Question: which of 12 crystals of space group Cm has a minimum direct gap of 1.4 eV, within 0.1 eV? We calculate the minimum direct gap with HSE06 in VASP, one candidate at a time. The geometries come from an earlier relaxation with PBE, not from the method used for the values. The table lists the known mean atomic mass of each candidate.

```
candidate    mean atomic mass (u)
Hf4SN4O                      81.8
Ge5Te3SeS                    85.7
LuScTa2Se8                  101.1
Y2GaInN4                     52.3
LuTa2AlSe8                   99.6
In2SiGeO7                    40.2
La2SiGeO7                    44.6
Y2ScInN4                     49.2
Zr4SN4O                      46.9
Ge2Bi2Te5                   133.5
ZrHf2GeO8                    54.1
Al2Ga2InAs5                  68.3
```

Among crystals of space group Cm, a higher mean atomic mass has mostly gone with a smaller minimum direct gap in earlier results, so the search uses that.

The first crystal calculated is ZrHf2GeO8. Result: 4.4 eV. Since that is too high, we pick a crystal with a higher mean atomic mass, namely LuScTa2Se8 at 101.1 u. It gives 1.3 eV. So this is the crystal we were looking for.